Among 8 crystals that contain gallium, we look for one with an effective electron mass of 0.06 mₑ within 0.01 mₑ, calculating candidates one at a time with r2SCAN in the unnamed code. Values of band gap for all candidates, taken from earlier calculations, are as follows.

```
candidate,band gap (eV)
Al3GaTe2S4 (Cm),2.3
ScAl2GaO6 (P2_1/c),3.5
Al2GaAg3Se6 (C2),0.9
Ga2In3N5 (Imm2),0.5
LuYSc8Ga2N12 (C2/m),0.5
GaAl3N4 (Pm),4.1
Ga4In2As3P3 (Cm),1.1
GaIn4As2P3 (I-4m2),0.7
```

For crystals that contain gallium, earlier results indicate that the effective electron mass is mostly larger where the band gap is larger. This guides the choice.

The search begins with Al3GaTe2S4, with an effective electron mass of 0.40 mₑ.

A smaller band gap should lower the result, so Ga2In3N5 (0.5 eV) is calculated next, giving 0.06 mₑ.

It is thus the crystal sought, identified after two runs.